**Screening crystals that contain iodine by minimum direct gap**

Among 10 crystals that contain iodine, we look for one with a minimum direct gap of 0.43 eV, within 0.05 eV. The minimum direct gap is calculated for one candidate at a time with PBE+D3 in Quantum ESPRESSO 7.5. Before these calculations, each structure was relaxed with another method, PBE+D3(BJ). The following table shows the mean atomic mass of each candidate, a property available before the search begins.

| candidate | structure | mean atomic mass (u) |
|---|---|---|
| BiSI | Pnma | 122.6 |
| CdGeI4 | Pm | 115.4 |
| BiSbI6 | R3 | 136.5 |
| Bi2IBr | Cm | 156.2 |
| BiIO | P4/nmm | 117.3 |
| MgPb3I8 | P2/m | 138.4 |
| BiI3 | R-3 | 147.4 |
| LaIO | P4/nmm | 93.9 |
| CdI2 | R-3m | 122.1 |
| Mg2IBr3 | P3m1 | 69.2 |

Among crystals that contain iodine, a higher mean atomic mass has mostly gone together with a smaller minimum direct gap in earlier results, and the search makes use of this. First in line is BiSbI6, with a result of 2.16 eV. The result is above the target. Turning to a crystal with a higher mean atomic mass, we pick Bi2IBr (156.2 u) and get 0.42 eV. That result lies within the tolerance, which makes this crystal the one being sought. The search ends after two runs.